Biaxial strain in the (11-20) plane and the minimum direct gap of CdTe (wurtzite)

This section asks one question. What biaxial strain in the (11-20) plane gives CdTe (wurtzite) a minimum direct gap of 1.09 eV, within 0.01 eV? Runs with r2SCAN+D3(BJ) in GPAW settle it. These calculations start from structures relaxed beforehand with PBEsol. The calculations can be done at -2, -1, 0, +1 and +2 % only.

First, a run at −1 %. It gives 1.32 eV. This value is too high. With only one run, the direction is open. A second run at −2 % gives 1.33 eV. The direction was wrong. A run at 0 %, on the other side, gives 1.30 eV. This moved toward the target, but not far enough. We go further, to +1 %. The result is 1.20 eV. The last two runs define a straight line. It meets the target near +2.1 %. The nearest setting we can use is +2 %, which gives 1.09 eV. This is within the tolerance, and the search ends.